## Tuning the volume per atom of GaTlAsP (P3m1) by strain along [0001] under uniaxial stress

Question: at which strain along [0001] under uniaxial stress does the volume per atom of GaTlAsP (P3m1) reach 24.96 Å³, within 0.03 Å³? Calculations with PBEsol in VASP are used to answer it. Only the following settings can be checked: -2, -1, 0, +1 and +2 %.

Starting at 0 % yields 24.81 Å³. So far the value is too low, and stretching a crystal usually gives it more volume. On that basis +1 % is next. Outcome: 24.95 Å³. This lies within tolerance of the target of 24.96 Å³, and the search ends after two runs.